The target is a lattice parameter a of 8.2549 Å for Ba2ZrSnO6 (Fm-3m), within 0.0040 Å. I varied the pressure and calculated each setting with AM05 in Quantum ESPRESSO. At the moment the only settings I can compute are 0, 1.5, 3 and 4.5 GPa.

Starting at 0 GPa, I got 8.3072 Å.

The current value is too high. The relevant fact here is that pressure usually shortens the lattice parameters. Following it, the next setting is 1.5 GPa. That run gives 8.2808 Å.

A linear estimate through the last two runs points to about 3.0 GPa. 3 GPa is the nearest setting available, and it gives 8.2557 Å.

That result meets the target within the tolerance. No further runs are needed.

This table gives each run in the order I made it.

| pressure (GPa) | a (Å) |
|---|---|
| 0 | 8.3072 |
| 1.5 | 8.2808 |
| 3 | 8.2557 |